The aim was a minimum direct gap of 0.882 eV for Al2Ga4As3P3 (Pm), with a tolerance of 0.010 eV, reached by varying the strain along [100] under uniaxial stress. All runs were done in GPAW at the LDA level. The calculations used structures previously relaxed with r2SCAN. Runs were available for 0, +1.2, +2.4 and +3.6 %, and only for these.

At 0 %, the starting point, the result was 1.147 eV. With the first run at the end of the range and its value too high, only one direction was left to search. The run at +2.4 % followed and returned 0.978 eV.

The straight line through the last two points crossed the target at about +3.8 %. At +3.6 %, the nearest setting, the result was 0.877 eV. With this the target of 0.882 eV was met within the tolerance, and the search stopped.